The question was which of 9 crystals of space group I-4 that contain oxygen has an effective electron mass of 1.63 mₑ, within 0.01 mₑ. I calculated the effective electron mass one candidate at a time with GLLB-SC in GPAW 26.7.0. The crystal structures were relaxed with PBEsol before these calculations. Here is the minimum direct gap for each candidate, taken from earlier calculations:

| candidate | minimum direct gap (eV) |
|---|---|
| SiPbO4 | 4.4 |
| LiZnPO4 | 8.2 |
| SiGeO4 | 8.4 |
| AlPO4 | 10.3 |
| BeSO4 | 11.5 |
| GaPO4 | 8.6 |
| SnSiO4 | 6.6 |
| WMoPb2O8 | 4.2 |
| BPO4 | 11.8 |

For crystals of space group I-4 that contain oxygen, previous results suggest that the minimum direct gap and the effective electron mass mostly move in opposite directions. Candidates with a larger minimum direct gap should therefore have a smaller effective electron mass, and I chose on that basis.

Starting with BeSO4, I got an effective electron mass of 0.65 mₑ. Since the result was too low, I moved to a crystal with a smaller minimum direct gap, WMoPb2O8 (4.2 eV), and got 1.63 mₑ. Since this is within the tolerance, this crystal is the answer, found after two runs.